This search covers 8 crystals of four elements. The goal is an effective hole mass of 1.0 mₑ, within 0.1 mₑ. Candidates are calculated one at a time with PBE in FLEUR MaX-R8.1. The atomic positions and cells had already been relaxed with PBEsol.

We start from known values. The table shows the band gap of each candidate, taken from earlier calculations.

| candidate | band gap (eV) |
|---|---|
| MgFePbH6 (F-43m) | 0.723 |
| MgZnH2F2 (Cmmm) | 1.080 |
| YBi2ClO4 (P4/mmm) | 1.427 |
| YSc2Al3N6 (C2/m) | 0.712 |
| Hg2PbSeS2 (I-4m2) | 0.536 |
| K2AlInTe4 (I-42m) | 1.279 |
| Rb2KBiF6 (Fm-3m) | 4.778 |
| Al4GaInP6 (P3m1) | 1.182 |

Earlier data on crystals of four elements help here. In these, the effective hole mass is mostly larger where the band gap is larger. This tells us which candidate to try.

The first candidate is MgZnH2F2. Its effective hole mass comes out as 0.8 mₑ. This is too low. So we pick a crystal with a larger band gap: YBi2ClO4, with 1.427 eV. It gives 0.9 mₑ. The result is close enough to the target. This crystal is the answer.